For Zn3HgS4 (P3m1), we look for the biaxial strain in the (0001) plane that gives a maximum zone-centre phonon frequency without LO shift of 318.81 cm⁻¹ (within 0.50 cm⁻¹). Calculations with PBE in VASP 6.6.1 will tell us. Our choice is limited to -1.5, -0.75, 0, +0.75 and +1.5 %. Any other setting is outside what we can compute.

We begin with a run at 0 %. It returns 321.12 cm⁻¹.

The value is above the target. With a single point we cannot yet see the direction. We try +0.75 %. The result is 318.61 cm⁻¹. That is within the tolerance, so the search ends.